# Identifying one of the crystals with the wurtzite structure with a specified mean nearest-neighbour distance

Target for this search: a mean nearest-neighbour distance of 2.4976 Å, within 0.0300 Å, among 15 crystals with the wurtzite structure. The candidates are calculated one by one with LAK in VASP 6.6.1.

The following table gives the known mean atomic mass of each candidate.

| candidate | mean atomic mass (u) |
|---|---|
| InAs | 94.9 |
| AlSb | 74.4 |
| GaAs | 72.3 |
| GeSn | 95.7 |
| MgTe | 76.0 |
| InSb | 118.3 |
| ZnO | 40.7 |
| InN | 64.4 |
| GaN | 41.9 |
| SnC | 65.4 |
| ZnS | 48.7 |
| InP | 72.9 |
| GaSb | 95.7 |
| AlAs | 51.0 |
| BN | 12.4 |

In earlier work on crystals with the wurtzite structure, crystals with a higher mean atomic mass have mostly shown a larger mean nearest-neighbour distance. The next candidate is chosen with this in mind. The search began with SnC. Its mean nearest-neighbour distance came out as 2.2036 Å. As the value is too low, the search moved to a higher mean atomic mass, choosing InAs (94.9 u). The calculation gave 2.6905 Å. The straight line through the two latest results met the target at a mean atomic mass of about 83.2 u, and MgTe, at 76.0 u, was the nearest candidate left. It gave 2.8227 Å. For MgTe, the result moved in the wrong direction. This shows that the mean atomic mass is not all that matters. The search continues with the remaining candidates. As the value is too high, the search moved to a lower mean atomic mass, choosing InP (72.9 u). The calculation gave 2.5880 Å. The value lies above the target. The next calculation was for GaAs, which has a lower mean atomic mass (72.3 u), and the result was 2.4943 Å. This identifies the crystal in question, and no further candidates were examined.